For Ca3Al2N4 (C2/c), I want the strain along [001] under uniaxial stress that puts the transverse strain at 0.266 %, within 0.050 %. The runs use PET-OMat-S in UPET 0.3.1. Runs were possible only at -2, -1, +1 and +2 %, so the answer is limited to these settings.

My first run is at +1 % and yields -0.241 %.

The value so far is too low. Since a crystal that is stretched in one direction usually shrinks across it, I moved to -2 %, which gave 0.522 %.

A linear estimate from the last two runs puts the target near -1.0 %, so I run at -1 %, the closest available setting. It gives 0.252 %.

This falls within the tolerance, so I ended the search.

For reference, here are all of these runs in the order in which I carried them out.

```json
[
  {"strain (%)": 1, "transverse strain (%)": -0.241},
  {"strain (%)": -2, "transverse strain (%)": 0.522},
  {"strain (%)": -1, "transverse strain (%)": 0.252}
]
```